This section reports on a search for the biaxial strain in the (0001) plane at which TaNbC2 (P-6m2) attains a Fermi velocity of 3.575 ×10⁵ m/s, with a tolerance of 0.010 ×10⁵ m/s. All runs use PBE in CP2K 2026.2. Calculations can be carried out only at the following settings: -2.4, -1.6, -0.8 and 0 %.

The initial run was made at -1.6 % and produced 3.472 ×10⁵ m/s. The value falls short of the target, but from one run it cannot be told which way to go. A second calculation at 0 % was carried out for this reason and yielded 3.296 ×10⁵ m/s.

A linear estimate from the last two results places the target at about -2.54 %. The run was made at -2.4 %, the closest setting available, and yielded 3.570 ×10⁵ m/s. The search is therefore complete, having required three runs in total.